The task is to find, among 15 crystals of four elements, a crystal with a volume per atom of 11.0 Å³ within 0.6 Å³. We use PBE in VASP 6.6.1 and treat the candidates one by one. The following table lists the mean atomic mass of each candidate, which is known beforehand.

| candidate | mean atomic mass (u) |
|---|---|
| Co2Ni2Si3Ge (P1) | 49 |
| ZrHf2MoSi8 (C222) | 64 |
| In4Sb2AsP (R3m) | 101 |
| SrAgSeBr (P4/nmm) | 89 |
| ScAlInN3 (C2/m) | 38 |
| Zr6Mn6Zn16Cu (Fm-3m) | 69 |
| Sc4FeAu9Si7 (P-6) | 105 |
| Sc9Co3WP (P6_3/mmc) | 57 |
| ZrHf2W3N6 (P3) | 90 |
| Sc2AlGaAs4 (P4/mmm) | 61 |
| VMn2BiO7 (Cm) | 44 |
| Ti4AlInC2 (P-6m2) | 45 |
| TaV4CN4 (P3m1) | 45 |
| Ba2CuSb2O6 (I4/mmm) | 62 |
| AlIn4Sb3N2 (R3m) | 88 |

For crystals of four elements, previous results indicate that mean atomic mass and volume per atom mostly rise together, so that a higher mean atomic mass points to a larger volume per atom. This serves as a guide in the search.

1. A first calculation, for Sc2AlGaAs4, returns 20.4 Å³.
2. Since the result exceeds the target, the next candidate has a lower mean atomic mass. We take ScAlInN3 (38 u) and find 11.1 Å³.

The result meets the target of 11.0 Å³, so this crystal is the one sought.